Which of 11 crystals that contain aluminium has a minimum optical phonon frequency of 89.11 cm⁻¹, to within 2.00 cm⁻¹? The minimum optical phonon frequency is calculated with LDA in CP2K, one candidate at a time. From earlier calculations, the volume per atom of each candidate is already known, as listed below.

| candidate | volume per atom (Å³) |
|---|---|
| Ga3AlAs4 (P-4m2) | 22.236 |
| GaAlAs2 (Pmc2_1) | 22.266 |
| Al4SbAs3 (R3m) | 23.777 |
| Al2InSb3 (Imm2) | 30.007 |
| AlSbAsP (P3m1) | 26.177 |
| Al3SbAsP (P3m1) | 23.413 |
| AlGaInAs3 (P3m1) | 23.994 |
| AlSb (Cmcm) | 22.808 |
| Al3BP2N2 (P-4m2) | 12.523 |
| Al2Cd2Se5 (P-3m1) | 23.613 |
| AlInS3 (R32) | 19.084 |

Earlier results for crystals that contain aluminium show that those with a larger volume per atom mostly have a lower minimum optical phonon frequency. We use this to guide the choice.

The search opens with Ga3AlAs4, which gives 62.19 cm⁻¹.

That is too low, so we turn to a crystal with a smaller volume per atom: AlInS3, whose volume per atom is 19.084 Å³. It gives 87.88 cm⁻¹.

So this is the crystal we were seeking, and no further candidates need be examined.